Search over biaxial strain in the (0001) plane for a target maximum zone-centre phonon frequency without LO shift of ScGaCu2O4 (P-3m1)

The question addressed is at which biaxial strain in the (0001) plane the maximum zone-centre phonon frequency without LO shift of ScGaCu2O4 (P-3m1) reaches 683 cm⁻¹, within 1 cm⁻¹. This is answered by MACE-MPA-0 calculations in MACE. For this question, results can be obtained at -3, -1.5, 0, +1.5 and +3 % only.

A first run was made at 0 %, giving 680 cm⁻¹. As the value is too low and the direction could not yet be judged, a second run was carried out at +3 %. A value of 674 cm⁻¹ was obtained.

A linear estimate from the last two runs places the target near −1.5 %. The closest available setting is −1.5 %, where 684 cm⁻¹ was obtained. This agrees with the target of 683 cm⁻¹ within the tolerance. The search is therefore completed, after three runs.